For HgSn2Pb2Te5 (P4mm), the biaxial strain in the (001) plane is adjusted until the density comes to 8.289 g/cm³, within 0.020 g/cm³. The density is calculated with PBEsol in VASP 6.6.1. Runs are available only at -1, 0, +1 and +2 %.

The search starts at 0 %. The result is 8.134 g/cm³.

The last result was too low. The next setting was chosen on the side indicated by a known effect. That effect is that stretching a crystal usually lowers its density. With -1 %, the value is 8.282 g/cm³.

This value lies close enough to the target of 8.289 g/cm³. The search is complete.